Searching crystals that contain nitrogen for a target mean nearest-neighbour distance

To find which of 10 crystals that contain nitrogen reaches a mean nearest-neighbour distance of 1.469 Å within 0.020 Å, calculations with PET-OMat-S+D3(BJ) in UPET 0.3.1 are made candidate by candidate.

The following table gives the known mean atomic mass of each candidate.

```
candidate	structure	mean atomic mass (u)
AlB5Sb3N3	C2	40.7
YSc5N6	P4/mmm	33.1
ScInN2	P-3m1	46.9
AlGa2N3	R3	34.7
ScB6N7	Fmm2	14.8
ZrSiGeN4	Cm	35.4
Y4AlGaN6	R3	44.7
Y2ScAlN4	R-3m	38.2
YAlInN3	P2_1	45.5
AlIn3Sb3N	R3m	93.8
```

Earlier results for crystals that contain nitrogen show that those with a higher mean atomic mass mostly have a larger mean nearest-neighbour distance, which guides the choice among these candidates.

First comes ScInN2, with a mean nearest-neighbour distance of 2.279 Å. That is too high, so a crystal with a lower mean atomic mass comes next: ScB6N7, whose mean atomic mass is 14.8 u. It gives 1.477 Å. The crystal thus meets the target within the tolerance, and the search ended.